**Finding a specified ionisation energy among films with (100) faces**

Which of 10 films with (100) faces has an ionisation energy of 5.086 eV, within 0.050 eV? We answer this by calculating one candidate at a time with LDA in SIESTA 5.4.2. Structural relaxation was done beforehand, with PBEsol. For each candidate, the band gap is known from previous calculations, as listed here.

| candidate | crystal structure | film | band gap (eV) |
|---|---|---|---|
| Sr2ZrHfO6(100) | I4/m | 11.5 Å | 3.78 |
| SrHfO3(100) | Pnma | 8.6 Å | 3.68 |
| Li3SbO4(100) | I4/mmm | 6.2 Å | 1.38 |
| ZnGeN2(100) | Pna2_1 | 13.6 Å | 1.13 |
| Ga3AsN2(100) | Imm2 | 5.1 Å | 0.93 |
| Ga4InAs5(100) | I-4 | 18.2 Å | 0.82 |
| Si5Sn(100) | I-4m2 | 5.9 Å, H-capped | 0.99 |
| YScO3(100) | C2/m | 11.6 Å | 3.63 |
| Na2CdSnTe4(100) | I-42m | 4.1 Å | 1.22 |
| MgZnO2(100) | Pmmn | 9.0 Å | 0.97 |

Earlier results for films with (100) faces show that those with a larger band gap mostly have a higher ionisation energy. This guides the choice of the next candidate.

1. The first candidate is SrHfO3(100). Its ionisation energy comes out as 5.964 eV.
2. The value exceeds the target. A candidate with a smaller band gap is Li3SbO4(100) (1.38 eV), and its result is 6.009 eV.
3. Contrary to the rule of thumb, Li3SbO4(100) took us further from the target. The band gap evidently does not decide everything, and the search goes on. Since we are above the target, we move to a smaller band gap. Ga4InAs5(100), at 0.82 eV, gives 5.054 eV.

The search is complete: this is the crystal we were after, found after three runs.